We look for a volume per atom of 33.006 Å³, within 0.900 Å³, among 14 crystals that contain cadmium. Each candidate gets its own HSE06 calculation in VASP.

Each candidate's mean atomic mass is already available. The table shows it:

| candidate | structure | mean atomic mass (u) |
|---|---|---|
| Ga4CdSb4S | R3m | 91.04 |
| InCd2AuSe4 | I-42m | 106.56 |
| Cd2Cu3AgI8 | C2 | 109.89 |
| MgZn3Cd2S6 | P31m | 53.14 |
| AlCdAgHgTe4 | I-4 | 119.78 |
| CdCu2GeS4 | I-42m | 55.05 |
| CdCu2SiTe4 | I-42m | 97.25 |
| Cd2HgC3N6 | C2/m | 45.46 |
| NaInCd2Se4 | I-42m | 84.81 |
| Cd3Se2S | P3m1 | 87.87 |
| KCdF3 | cubic perovskite | 41.70 |
| Ca3CdF8 | Pm-3m | 32.05 |
| ZnCdCu4Sn2S8 | C2 | 57.87 |
| CdTe | zinc blende | 120.00 |

The choice is guided by earlier results. For crystals that contain cadmium, a higher mean atomic mass mostly means a larger volume per atom.

For the first candidate, InCd2AuSe4, the volume per atom is 28.317 Å³. Since the result is too low, the next choice is CdTe, with a higher mean atomic mass of 120.00 u. The calculation gives 35.330 Å³. A straight line through the last two results puts the target at a mean atomic mass of about 115.55 u. Of the remaining candidates, AlCdAgHgTe4 comes nearest, at 119.78 u. It gives 33.025 Å³. Its result meets the target of 33.006 Å³. This crystal is the answer.